At which biaxial strain in the (0001) plane does the minimum direct gap of WMoTeSe3 (P3m1) come to 0.981 eV, within 0.010 eV? To answer this, rev-vdW-DF2 calculations are run in Quantum ESPRESSO 7.5 at several settings. Only the settings -0.8, 0, +0.8 and +1.6 % can be computed.

The first run, at 0 %, gives 0.884 eV. The result lies below the target. With only one run, the direction is not yet known, so the next run is placed at +1.6 %. It gives 0.715 eV. A linear estimate from the last two results places the target near −0.92 %. The next run is therefore at −0.8 %, the closest setting available, and it gives 0.975 eV. The search is complete after three runs, because this value is within the tolerance.